**Band gap of Zn2HgS3 (P3m1) as a function of biaxial strain in the (0001) plane**

The aim is to find the biaxial strain in the (0001) plane at which the band gap of Zn2HgS3 (P3m1) reaches 0.345 eV, within 0.005 eV. This is determined by calculations with PBEsol in VASP 6.6.1. Results may be obtained at -1, -0.5, 0, +0.5 and +1 %, but not at intermediate or other settings.

At 0 %, the first run yields 0.374 eV.

The value lies above the target. To establish the direction, a second run is made at -0.5 %, with the result 0.347 eV. As this is within the tolerance of the target value, no further runs were made. The search required two runs.